Tuning the lattice parameter a of ZrHf4N5 (Immm) by share of N replaced by C

The lattice parameter a of ZrHf4N5 (Immm) is to reach 3.294 Å, within 0.004 Å, by a suitable choice of share of N replaced by C. Calculations with PET-MAD-S 1.6 in UPET 0.3.1 find it. Runs are possible only at 0, 20, 80 and 100 %.

A first run at 20 % yields 3.228 Å.
One run below the target fixes no direction, so a second is made at 100 %, giving 3.293 Å.
The result meets the target 3.294 Å within the tolerance, so no further run is needed.